Calculations with PBEsol in VASP 6.6.1 are used to track down the share of Se replaced by S at which the formation energy of VCu3Se4 (P-43m) comes to −0.55 eV/atom, allowing a margin of 0.01 eV/atom. Runs are available at 0, 25, 50, 75 and 100 % and at no other settings.

To begin with, a run at 0 % gives −0.46 eV/atom.
The search began at the edge of the range, where the result turned out too high. That narrowed the options to settings on one side only, and the following run, with 50 %, gives −0.55 eV/atom.
This is within the tolerance of the target value, so no further runs are needed.